Screening crystals that contain vanadium by formation energy

Which of 10 crystals that contain vanadium has a formation energy of -0.28 eV/atom, to within 0.06 eV/atom? The formation energy is calculated for one candidate at a time, with PBEsol in GPAW. The mean atomic mass needs no calculation, as it is known for all candidates. It is shown in the table below.

```
candidate	mean atomic mass (u)
Ti3VN4 (Pm-3m)	31.3
VPd3 (Cu3Au type)	92.6
V4C3N (Pm-3m)	31.7
Ti2NbVO8 (Cmm2)	30.6
TaVN (P4/nmm)	82.0
VMo2 (I4/mmm)	80.9
VMnSbAs (P3m1)	75.6
Li2VS2 (Fmm2)	25.8
TiVCd3Cu3 (P4mm)	78.3
V2MnCuSe7 (C2)	70.3
```

Earlier results for crystals that contain vanadium show that those with a higher mean atomic mass mostly have a higher formation energy, and we use this to guide the choice.

Our first candidate, TaVN, gives -0.98 eV/atom.

This is too low, so the next candidate should have a higher mean atomic mass: VPd3, with 92.6 u. It gives -0.25 eV/atom.

The target of -0.28 eV/atom is met within the tolerance, so this is the crystal we wanted.